At what pressure does the lattice parameter c of AlInCdTe4 (I-4) reach 12.0595 Å, to within 0.0200 Å? We answer this with calculations using PBEsol in VASP 6.6.1. Only the settings 0, 1, 2 and 3 GPa are open to calculation, and no values in between can be tried.

Our first calculation is made at 3 GPa. It gives 11.9093 Å.
So far the value is too low. Physics gives a clear hint here: pressure usually shortens the lattice parameters. Following that hint, we move to 1 GPa and obtain 12.1182 Å.
The last two points, joined by a straight line, reach the target at about 1.6 GPa. At 2 GPa, the nearest setting, the result is 12.0086 Å.
Linear interpolation between 1 GPa and 2 GPa suggests the target of 12.0595 Å would be reached at about 1.5 GPa, but that is not one of the available settings. Neither 1 GPa nor 2 GPa lands within the tolerance. The closer one is 2 GPa, which gives 12.0086 Å.

To keep track of the procedure, the table below shows every run in turn, from the first to the last.

| pressure (GPa) | c (Å) |
|---|---|
| 3 | 11.9093 |
| 1 | 12.1182 |
| 2 | 12.0086 |